The task is to find the share of Br replaced by Cl at which Sr2IBr3 (P-6m2) has a formation energy of −2.353 eV/atom, within 0.010 eV/atom. Each trial is an r2SCAN calculation in VASP. The calculations can be carried out only at the following settings: 0, 33.3, 66.7 and 100 %.

At 0 % the calculation gives −2.222 eV/atom. The opening run, at an extreme setting, gave too high a value. That leaves settings on a single side. Next is 33.3 %, with a result of −2.279 eV/atom. A linear estimate from the last two runs puts the target at roughly 77 %. The nearest setting we can use is 66.7 %, and there the result is −2.353 eV/atom. The value is now close enough to −2.353 eV/atom, and no further runs are needed.